## On the biaxial strain in the (11-20) plane required for a prescribed band gap of NaAg2IBr2 (P3m1)

We determine the biaxial strain in the (11-20) plane at which the band gap of NaAg2IBr2 (P3m1) reaches 1.090 eV to within 0.007 eV, using PBEsol calculations performed with GPAW 26.7.0. The available runs are restricted to settings of 0, +1, +2 and +3 %.

An initial calculation at +2 % yields 1.134 eV. The result exceeds the target. As the direction of the dependence is not yet known, a further run at +1 % is performed, yielding 1.183 eV.

A linear estimate based on the last two runs places the target near +2.9 %. The closest available setting is +3 %, which yields 1.088 eV. This falls within the tolerance, and the search is accordingly concluded.

A summary of all runs, arranged in the order in which they were made, is provided below.

| strain (%) | band gap (eV) |
|---|---|
| 2 | 1.134 |
| 1 | 1.183 |
| 3 | 1.088 |